The question is which of 14 crystals that contain iron has a mean nearest-neighbour distance of 2.784 Å, within 0.030 Å. The mean nearest-neighbour distance is calculated for one candidate at a time with PBE in the unnamed code. The candidates are listed below together with their mean atomic mass, which is known in advance.

\begin{tabular}{lr}
\hline
candidate & mean atomic mass (u) \\
\hline
Fe2Ni5 (Immm) & 57.9 \\
ZrFe3Mo3Sn6 (Cmm2) & 96.8 \\
Al3FeCo4 (Im-3m) & 46.6 \\
Fe5Co (Cmmm) & 56.4 \\
Na2CrFeF6 (C2/m) & 26.8 \\
Fe4Co3Pd (P4/mmm) & 63.3 \\
MnFeW2 (P4/mmm) & 119.6 \\
Fe2WB3 (Cmcm) & 54.7 \\
MnFeGe2 (P2\_1) & 64.0 \\
AlFe6PN2 (I-42m) & 42.1 \\
Fe3RuN (C2) & 56.5 \\
AlInFe2Co4 (R-3m) & 61.2 \\
FeSi (C2/m) & 42.0 \\
Fe3Co4Ni2Ge3 (P-3m1) & 61.5 \\
\hline
\end{tabular}

In earlier results for crystals that contain iron, the mean nearest-neighbour distances and mean atomic masses mostly rise together: a higher mean atomic mass goes with a larger mean nearest-neighbour distance. The search draws on this.

Beginning with Fe4Co3Pd, the calculation yields a mean nearest-neighbour distance of 2.472 Å. As the value is too low, a candidate with a higher mean atomic mass is selected, namely ZrFe3Mo3Sn6, with 96.8 u. Its result is 2.778 Å. With this result inside the tolerance, the search identifies this crystal as the one sought.